The search covers 13 films with (100) faces and seeks an ionisation energy of 4.562 eV, within 0.100 eV, using RPBE in SIESTA for one candidate after another. The calculations use crystal structures relaxed beforehand with another method, PBEsol.

Earlier calculations give the band gap of each candidate, as the following table lists.

```
candidate,crystal structure,film,band gap (eV)
Al3As2P(100),I-4m2,7.9 Å,1.180
ZnCdHgTe3(100),Imm2,6.7 Å,1.531
YSc2InN4(100),I4/mmm,11.6 Å,0.969
SiO2(100),P2_1,8.7 Å,5.483
ZrO2(100),P4_2/nmc,3.6 Å,3.536
Mg5ZnO6(100),C2/m,6.3 Å,3.384
Nb2O5(100),C2/m,6.4 Å,1.721
GaInN2(100),Pmn2_1,8.4 Å,0.972
Sr2MgB2O6(100),C2/m,3.9 Å,3.067
Ga2O3(100),C2/m,6.0 Å,2.349
NaZnSb(100),P4/nmm,8.8 Å,0.445
Si2Ge3Sn(100),I-4m2,"4.0 Å, H-capped",1.580
AlGa2SbAs2(100),Imm2,8.3 Å,0.824
```

The search relies on a trend from earlier results for films with (100) faces: where the band gap is larger, the ionisation energy is mostly higher as well.

The first result, for GaInN2(100), is 5.147 eV. The result exceeds the target. The search moves to a smaller band gap and takes NaZnSb(100) (0.445 eV), which gives 3.096 eV. A straight line through the last two results puts the target at a band gap of about 0.822 eV. Among the remaining candidates, AlGa2SbAs2(100) comes nearest (0.824 eV) and gives 4.559 eV. This crystal meets the target of 4.562 eV, so no further candidate follows.